## Pr2CuO4 (I4/mmm): finding the pressure that gives the wanted lattice parameter a

The task is to find the pressure that brings the lattice parameter a of Pr2CuO4 (I4/mmm) to 3.957 Å, within 0.004 Å. Calculations with PET-OMat-S in UPET 0.3.1 answer it. We restrict the search to 0, 2.5, 5, 7.5 and 10 GPa, since the setup allows runs at these settings only.

We start at 0 GPa and get 3.995 Å.

The current value is too high, and pressure usually shortens the lattice parameters. The next run therefore uses 5 GPa and returns 3.955 Å. This is within the tolerance, so the search ends.